# Screening of crystals that contain gallium for a target minimum direct gap

The task is to find, among 10 crystals that contain gallium, one with a minimum direct gap of 1.42 eV within 0.05 eV. Candidates are calculated one by one with PBE+D3(BJ) in GPAW 26.7.0. From earlier calculations, the candidates have the following values of volume per atom:

```
candidate    structure  volume per atom (Å³)
Ga4SeS3           P3m1                  22.5
AlGa2Sb2As        P3m1                  26.7
GaInTeSe           R3m                  29.5
Ga6Se5S             Cm                  24.2
Al2Ga6TeSe7       P3m1                  25.2
LiGaO2        P6_3/mmc                  11.2
GaInSeS             Pm                  25.3
GaSBr             Pmmn                  23.0
Ga2SeS           P-3m1                  23.2
Ga7InTe3Se5       P3m1                  27.2
```

Earlier results for crystals that contain gallium show that those with a larger volume per atom mostly have a smaller minimum direct gap. This guides the choice among the candidates.

1. The calculation for LiGaO2 comes first and yields 2.92 eV.
2. To lower the result, a crystal with a larger volume per atom is taken: GaSBr (23.0 Å³). Its result is 1.44 eV.

This crystal meets the target of 1.42 eV within the tolerance and is the one that was looked for.